The question is which of 8 crystals that contain copper has a transverse speed of sound of 2.19 km/s, within 0.06 km/s. The transverse speed of sound is calculated for one candidate at a time with SevenNet-l3i5 in SevenNet.

The table below gives the known mean atomic mass of every candidate.

```
candidate	structure	mean atomic mass (u)
ScGaCu2O4	P-3m1	38.22
CuAu3Sn4	C2/m	141.16
GaInCu2O5	P6_3/mmc	43.51
CuO	rock salt	39.77
Zn3CuO4	Pm-3m	40.46
ZnGa2In2CuO8	Pm	44.71
CuIr	NiAs type	127.88
InCuSn	P3m1	99.03
```

Previous calculations on crystals that contain copper mostly show a lower transverse speed of sound for those with a higher mean atomic mass. The search was guided accordingly. The search is started with Zn3CuO4. Its transverse speed of sound is found to be 2.85 km/s. Too high a value is found, so the search moves to a higher mean atomic mass. For InCuSn, with 99.03 u, 0.84 km/s is obtained. Too low a value is found, so the search moves to a lower mean atomic mass. For GaInCu2O5, with 43.51 u, 2.20 km/s is obtained. With this, the sought crystal is found, and no further candidates were calculated.